This section searches 14 crystals of space group Pm-3m that contain selenium for a density of 4.4 g/cm³, with a tolerance of 0.2 g/cm³. Each candidate is calculated in turn with PET-OMAD-S using UPET 0.3.1.

The mean atomic mass of each candidate is already known and is listed below.

| candidate | mean atomic mass (u) |
|---|---|
| Li8Se3S | 27.04 |
| Ca4Se3O | 51.65 |
| K8TeSe3 | 56.44 |
| K8Te3Se | 64.55 |
| Ca4SeS3 | 41.93 |
| Cd3PbSe4 | 107.54 |
| Na8SeO3 | 25.91 |
| Na8Se3O | 36.40 |
| K8Se3S | 48.48 |
| La4Se3S | 103.08 |
| Sr4SeS3 | 65.70 |
| Na8Se3S | 37.74 |
| Sr3CaSe4 | 77.35 |
| Y4SeS3 | 66.35 |

The choice of candidates is guided by earlier results for crystals of space group Pm-3m that contain selenium, in which a higher mean atomic mass mostly coincides with a higher density.

1. The search starts with La4Se3S, whose density comes out as 6.4 g/cm³.
2. Too high a value calls for a lower mean atomic mass, so Sr3CaSe4 (77.35 u) follows. It gives 4.5 g/cm³.

This crystal fulfils the condition, which concludes the search.